# Search over pressure for a target lattice parameter a of HfTi2Pb3O9 (Cmmm)

The aim is a lattice parameter a of 5.6607 Å for HfTi2Pb3O9 (Cmmm), within 0.0040 Å, and the pressure needed for it is determined by calculation (SevenNet-l3i5, SevenNet). Calculations can be carried out only at the following settings: 0, 2, 4 and 8 GPa.

A first run was made at 8 GPa, giving 5.6189 Å.

With the value so far being too low, the search is moved towards 4 GPa, because pressure usually shortens the lattice parameters. This run gives 5.6601 Å.

The tolerance is met, so the search is ended here.